For TiC (rock salt), the biaxial strain in the plane normal to [111] is sought at which the shortest interatomic distance comes to 2.173 Å (within 0.001 Å). The runs use r2SCAN in the unnamed plane-wave code. Only the settings 0, +0.42, +0.83, +1.25, +1.67, +2.08 and +2.5 % are available for runs.

First run: 0 %, giving 2.164 Å. The result so far is too low. As stretching a crystal usually moves its atoms apart, the search moves to +1.25 %, which yields 2.177 Å.

The last two runs give a linear estimate of about +0.87 %. At +0.83 %, the nearest available setting, the result is 2.173 Å. The target 2.173 Å is met within the tolerance, and the search ends.